From a set of 12 crystals that contain magnesium, a crystal with a Young's modulus of 152.9 GPa, allowing a deviation of 5.0 GPa, is to be found. Each candidate is calculated individually in MACE 0.3.16 at the MACE-MPA-0 level. The formation energy of each candidate, known from earlier calculations, is listed below.

| candidate | structure | formation energy (eV/atom) |
|---|---|---|
| Mg8Hg4TeSe4S7 | P3m1 | -0.9241 |
| Mg2ZnHgO4 | I4mm | -1.7507 |
| Mg2HfSiO6 | Cc | -3.0644 |
| MgHg5Se3S3 | Pm | -0.3505 |
| MgSe | zinc blende | -1.2637 |
| Mg2Zn2SiSnO8 | Imm2 | -2.2107 |
| MgCdSe2O8 | C2/m | -1.3092 |
| MgCdSn2O6 | Cm | -1.8376 |
| Mg4TiSnO8 | F-43m | -2.6896 |
| MgZn3Sn2O8 | R-3m | -1.7701 |
| Mg2ZnAu3 | R-3m | -0.3565 |
| PrMg3 | Fm-3m | -0.1199 |

Candidates are selected using a trend found in earlier results for crystals that contain magnesium: those with a higher formation energy mostly have a lower Young's modulus.

As the first candidate, Mg4TiSnO8 is calculated, and its Young's modulus comes out as 181.1 GPa.

The last result exceeds the target. A candidate with a higher formation energy is therefore calculated: Mg2Zn2SiSnO8 (-2.2107 eV/atom), which yields 153.7 GPa.

The search ends here, since this crystal reaches the target of 152.9 GPa within the tolerance after two runs.